Task: which of 8 crystals of space group C2/m has a maximum zone-centre phonon frequency without LO shift of 121 cm⁻¹, within 20 cm⁻¹? We calculate the maximum zone-centre phonon frequency without LO shift with WC in SIESTA, one candidate at a time. Earlier calculations provide one more number per candidate, the volume per atom. See the table.

```
candidate   volume per atom (Å³)
Ba2YTaO6                    14.9
Al3Sn                       19.6
CdCuS2                      18.4
CoNiAu2Sn4                  19.4
SnPb3                       29.6
In3Sn                       26.4
Mg3HgF8                     12.4
MgCuS2                      17.0
```

Which candidate comes next? For crystals of space group C2/m, earlier results help. A larger volume per atom there mostly means a lower maximum zone-centre phonon frequency without LO shift. The first candidate is Mg3HgF8. The calculation gives 509 cm⁻¹. The result is too high. Next comes a crystal with a larger volume per atom. We take Al3Sn (19.6 Å³) and get 309 cm⁻¹. We draw a straight line through the last two results. It points to a volume per atom of about 26.4 Å³. The closest remaining crystal is In3Sn (26.4 Å³). Its result is 113 cm⁻¹. The search ends here, after three runs. This is the crystal we looked for.